Among 11 crystals of space group P-3m1, we want the one that reaches a phonon-limited resistivity at 300 K of 12.9 μΩ cm, within 0.9 μΩ cm. We compute the phonon-limited resistivity at 300 K with r2SCAN in the unnamed code, one crystal after another.

Earlier calculations already give the Drude plasma energy of each candidate, so we list them here.

```
candidate  Drude plasma energy (eV)
Zr3C2N                         5.17
ZrNb2C3                        5.39
HfNb2C3                        5.30
TiAl                           4.52
ZrTa2C3                        6.26
In3Au2                         7.63
Ir3Si2                         6.54
TiNb2C3                        6.18
HfTaC2                         5.15
AuRhSn2                        6.89
TaVC2                          4.38
```

Here the Drude plasma energy helps us. For crystals of space group P-3m1, earlier results show that a higher Drude plasma energy mostly means a lower phonon-limited resistivity at 300 K, so we pick candidates accordingly. First up is TaVC2. It comes out at 30.9 μΩ cm. Too high. We move to a higher Drude plasma energy and take ZrTa2C3, whose Drude plasma energy is 6.26 eV. It gives 20.9 μΩ cm. That is too high, so we pick a crystal with a higher Drude plasma energy: AuRhSn2, at 6.89 eV, which gives 12.2 μΩ cm. So this is the crystal we are looking for, and we stop after three runs.